### Finding the shear strain between [001] and [110] at which Si (diamond) reaches a wanted band gap

At which shear strain between [001] and [110] does the band gap of Si (diamond) reach 0.72 eV, within 0.02 eV? We answer this with TASK calculations in GPAW. We used structures previously relaxed at the r2SCAN level. Runs can be performed at 0, +1.5, +3 and +4.5 %, but not at any intermediate setting.

At 0 %, the first result is 1.03 eV. A value that is too high at an end setting leaves only one direction open. Moving that way, we try +3 % next and find 0.84 eV. A linear estimate from the last two results points to about +4.9 %, so we run at +4.5 % and obtain 0.71 eV. That result meets the target of 0.72 eV within the tolerance, and we stop after three runs.

The runs are gathered in the table that follows, in the order they were performed.

```
strain (%)  band gap (eV)
0                    1.03
3                    0.84
4.5                  0.71
```